## Target maximum zone-centre phonon frequency without LO shift: candidates among crystals that contain antimony

The aim is to find, among 8 crystals that contain antimony, one with a maximum zone-centre phonon frequency without LO shift of 335.4 cm⁻¹ to within 10.0 cm⁻¹. Each candidate is calculated in turn with PET-MAD-S 1.6 in UPET.

For each candidate, the volume per atom is known from earlier calculations and is shown below.

| candidate | structure | volume per atom (Å³) |
|---|---|---|
| Cd3SbAs | Cmme | 27.9 |
| Al3InSbP3 | Pmm2 | 23.8 |
| Ga6Sb3AsP2 | Pm | 24.8 |
| CdSb4 | P2_1/c | 32.7 |
| NaCu2SbS4 | I-42m | 21.6 |
| Nb6BiSb | Pm-3 | 18.9 |
| Al4SbAs2P | P3m1 | 23.9 |
| Ga2SbAsP2 | Imm2 | 24.3 |

For crystals that contain antimony, earlier results link a larger volume per atom to a lower maximum zone-centre phonon frequency without LO shift in most cases. Candidates are picked with this in mind.

We begin with Al3InSbP3, which gives 423.9 cm⁻¹. To bring the value down, the next candidate has a larger volume per atom. This is Cd3SbAs at 27.9 Å³, giving 177.9 cm⁻¹. A linear estimate from the last two results gives a volume per atom of about 25.3 Å³. The closest remaining candidate is Ga6Sb3AsP2, at 24.8 Å³, which yields 335.1 cm⁻¹. That meets the target of 335.4 cm⁻¹ within the tolerance. The search ends here, after three runs.